The pressure required for a chosen lattice parameter b in YNbO4 (Cmmm)

Our task is to locate the pressure that brings the lattice parameter b of YNbO4 (Cmmm) to 7.061 Å, within 0.004 Å, by means of PBEsol calculations in Quantum ESPRESSO. The search is restricted to the settings at which runs can be performed, namely 0, 1.5, 3 and 4.5 GPa.

The first run, at 3 GPa, gives 7.034 Å. We know from physics that pressure usually shortens the lattice parameters. With the present value too low, the appropriate next setting is 0 GPa, and the calculation there gives 7.091 Å.

Drawing a straight line through the two most recent points, we expect the target at roughly 1.6 GPa. The closest setting we can use is 1.5 GPa. It gives 7.062 Å. This meets the target: at 1.5 GPa the value is 7.062 Å, which agrees with 7.061 Å within the tolerance. In all, three runs were needed.